Screening crystals of space group Pm-3m for a chosen volume per atom

Goal: among 14 crystals of space group Pm-3m, find one whose volume per atom is 30.8 Å³ within 0.8 Å³. Calculations use RPBE in VASP 6.6.1, one crystal at a time.

For all candidates, the mean atomic mass is known in advance:

```
candidate,mean atomic mass (u)
HfTa3C4,96.2
Nb4C3N,52.7
Ti4C3N,30.2
Mn3AlC,40.8
Al3NiN,30.7
Te,127.6
Sb,121.8
Sc3AlN4,27.2
Sc3HfN4,46.2
Co3InN,61.1
Mg3ZnS4,33.3
HfNb3N4,64.2
Hf3NbN4,85.6
ScAl3N4,22.7
```

Earlier results for crystals of space group Pm-3m show that a higher mean atomic mass mostly goes with a larger volume per atom. This guides the choice.

1. The first candidate is Sc3AlN4. Its volume per atom comes out as 11.1 Å³.
2. Since the result is too low, the next candidate has a higher mean atomic mass: Sb, at 121.8 u, giving 30.8 Å³.

That is the crystal we were after. The search ends.